Among 12 crystals of three elements, we look for one with an effective electron mass of 0.71 mₑ, within 0.02 mₑ. We calculate candidates one by one with HSE06 in VASP. The calculations start from crystal structures that r2SCAN has already relaxed.

From earlier calculations, each candidate has the following band gap:

| candidate | band gap (eV) |
|---|---|
| Al2CO (R-3m) | 1.76 |
| Mg3Hg2S5 (I-4m2) | 1.97 |
| ZnHgSe2 (Pmn2_1) | 0.86 |
| V2ZnO6 (C2/m) | 3.58 |
| B3Sb2As (P3m1) | 1.30 |
| LiBS2 (I-42d) | 3.40 |
| Pb2SO5 (C2/m) | 4.30 |
| Mg3Hg2Te5 (I-4m2) | 1.40 |
| Mg3Hg2Se5 (I-4m2) | 1.44 |
| Rb2PtCl6 (Fm-3m) | 3.28 |
| AgBO2 (I-42d) | 2.89 |
| ZnPbSe2 (Pmn2_1) | 1.85 |

Earlier results for crystals of three elements show that those with a larger band gap mostly have a larger effective electron mass. We use this to guide the choice. We begin the search with B3Sb2As and obtain 0.29 mₑ. Too low. A larger band gap should help, so we try AgBO2 (2.89 eV) and get 0.48 mₑ. That is too low, so we turn to a crystal with a larger band gap: V2ZnO6, with 3.58 eV. It gives 1.57 mₑ. The last two results, on a straight line, place the target at a band gap near 3.04 eV. Rb2PtCl6 lies closest with 3.28 eV and gives 0.71 mₑ. That value matches the target, 0.71 mₑ, and the search ends after four runs.